A target volume per atom among crystals of space group R3m

The question: which of 12 crystals of space group R3m has a volume per atom of 20.22 Å³, within 0.50 Å³? The volume per atom is calculated with CHGNet 0.3.0 in the chgnet package, for one candidate at a time.

We start from the mean atomic mass, which is known for all candidates:

```json
[
  {"candidate": "ScIn3N4", "mean atomic mass (u)": 55.7},
  {"candidate": "ScGaN2", "mean atomic mass (u)": 35.7},
  {"candidate": "Hg5TeSeS3", "mean atomic mass (u)": 130.6},
  {"candidate": "GaInCuO4", "mean atomic mass (u)": 44.6},
  {"candidate": "Zn2Cd2HgS5", "mean atomic mass (u)": 71.6},
  {"candidate": "Zr2Nb3C2N3", "mean atomic mass (u)": 52.7},
  {"candidate": "Zr2Ti2CN3", "mean atomic mass (u)": 41.5},
  {"candidate": "HfTiCN", "mean atomic mass (u)": 63.1},
  {"candidate": "ZnSe", "mean atomic mass (u)": 72.2},
  {"candidate": "YSc2Al2N5", "mean atomic mass (u)": 30.3},
  {"candidate": "Ga4As3N", "mean atomic mass (u)": 64.7},
  {"candidate": "GaInCdO4", "mean atomic mass (u)": 51.6}
]
```

For crystals of space group R3m, earlier results link mean atomic mass and volume per atom. Where the mean atomic mass is higher, the volume per atom is mostly larger too. That steers the search.

1. GaInCuO4 comes first. Its volume per atom is 11.99 Å³.
2. Too low. The next candidate should have a higher mean atomic mass. We take ZnSe (72.2 u), which gives 23.68 Å³.
3. The last two results, joined by a straight line, point to a mean atomic mass of roughly 64.0 u. Next: Ga4As3N (64.7 u), result 20.47 Å³.

This crystal meets the target of 20.22 Å³. The search is complete.